Finding a target ionisation energy among films with (001) faces

We search among 14 films with (001) faces for one with an ionisation energy of 5.264 eV. A difference of 0.100 eV is allowed. Each candidate is calculated in turn with HSE06@PBE in GPAW. The structures used here come from an earlier relaxation with PBEsol. Below is the band gap of each candidate, as found in earlier calculations.

| candidate | crystal structure | film | band gap (eV) |
|---|---|---|---|
| Na3Li2Cl5(001) | – | 14 Å, Li at the surface | 6.26 |
| LiMgN(001) | Pnma | 10.0 Å | 1.28 |
| MgTa2O6(001) | P4_2/mnm | 4.6 Å | 3.66 |
| TaAlO4(001) | P2/c | 4.9 Å | 4.58 |
| Ge(001) | P4_32_12 | 5.3 Å, H-capped | 2.56 |
| ZrGeO4(001) | I4_1/a | 13.2 Å | 5.91 |
| LaNbO4(001) | I4_1/a | 8.6 Å | 5.98 |
| Si(001) | diamond | 14.9 Å, H-capped | 1.59 |
| Zn3Hg2F10(001) | – | 8 Å, Hg at the surface | 4.66 |
| AlGaO3(001) | C2/m | 5.6 Å | 3.91 |
| SnO2(001) | rutile | 6.4 Å | 2.44 |
| YNbO4(001) | P2/c | 5.3 Å | 6.08 |
| SnSO(001) | P2_13 | 5.7 Å | 1.45 |
| SrS(001) | rock salt | 14.9 Å | 3.50 |

The band gap helps us here. In earlier results for films with (001) faces, crystals with a larger band gap mostly also had a higher ionisation energy.

We begin with YNbO4(001) and obtain 8.454 eV. This is too high. So we pick a crystal with a smaller band gap: Ge(001), with 2.56 eV. It gives 5.604 eV. A linear estimate through the two most recent results gives a band gap of about 2.14 eV. Of the candidates still available, SnO2(001) lies nearest at 2.44 eV, and its result is 8.351 eV. This goes against our guide. The result for SnO2(001) is further from the target. Clearly the band gap does not decide everything. The search goes on. A smaller band gap is needed, and LiMgN(001) (1.28 eV) is calculated next, returning 3.646 eV. Linear estimate puts the band gap at about 1.68 eV, so Si(001) (1.59 eV) is next. It gives 5.237 eV. This crystal meets the target of 5.264 eV. The search ends after five runs.